Among 8 films with (100) faces that contain bismuth, one with a density of states near the Fermi level of 0.49 states/eV per atom, within 0.02 states/eV per atom, was sought. Each candidate was calculated in turn with r2SCAN in the unnamed code.

For each candidate the mean nearest-neighbour distance was known from earlier calculations, as listed in the following table.

```json
[
  {"candidate": "InBiS2(100)", "crystal structure": "–", "film": "12 Å, S at the surface", "mean nearest-neighbour distance (Å)": 2.60},
  {"candidate": "InSnBi(100)", "crystal structure": "I4mm", "film": "3.6 Å", "mean nearest-neighbour distance (Å)": 3.09},
  {"candidate": "In2Bi2S3O(100)", "crystal structure": "–", "film": "12 Å, O at the surface", "mean nearest-neighbour distance (Å)": 2.44},
  {"candidate": "In2Bi2SeS3(100)", "crystal structure": "–", "film": "12 Å, Se at the surface", "mean nearest-neighbour distance (Å)": 2.63},
  {"candidate": "ThBi2(100)", "crystal structure": "P4/nmm", "film": "11.3 Å", "mean nearest-neighbour distance (Å)": 3.21},
  {"candidate": "ThBiSe(100)", "crystal structure": "P4/nmm", "film": "10.8 Å", "mean nearest-neighbour distance (Å)": 3.04},
  {"candidate": "In2Bi2TeS3(100)", "crystal structure": "–", "film": "12 Å, Te at the surface", "mean nearest-neighbour distance (Å)": 2.66},
  {"candidate": "Y2BiO2(100)", "crystal structure": "I4/mmm", "film": "9.7 Å", "mean nearest-neighbour distance (Å)": 2.39}
]
```

The choice was guided by earlier results for films with (100) faces that contain bismuth, in which a larger mean nearest-neighbour distance mostly went with a higher density of states near the Fermi level. The search began with InBiS2(100), which gave 0.10 states/eV per atom. This was too low, so a crystal with a larger mean nearest-neighbour distance came next: ThBi2(100), whose mean nearest-neighbour distance was 3.21 Å. It gave 0.50 states/eV per atom. The crystal sought had been found, after two runs.